At which share of P replaced by Br does the maximum gap near the Fermi level of AlP (zinc blende) reach 1.62 eV, within 0.10 eV? Calculations with r2SCAN in VASP answer this. Settings other than 0, 3.7, 6.25 and 12.5 % are not available.

A first run at 6.25 % yields 1.41 eV.

Too low. One run gives no direction, so a second is made at 3.7 %: 1.91 eV. No setting meets the tolerance. The target 1.62 eV lies between the results for 3.7 % and 6.25 %, but neither is close enough. The nearest is 6.25 %, with 1.41 eV. Linear interpolation reaches the target at about 5.2 %.